Using HSE06@PBE in GPAW 26.7.0, we search for the strain along [0001] under uniaxial stress at which the band gap of ZnS (wurtzite) equals 3.45 eV within 0.01 eV. Before these calculations, all structures were relaxed with PBEsol. The available runs cover -1, -0.5, 0, +0.5 and +1 %, and no other settings.

Our first run is at 0 %. The result is 3.49 eV. The result is too high, but a single run cannot tell us which way to move. A second run at +0.5 % gives 3.45 eV. We are within the tolerance now, so the search stops here after two runs.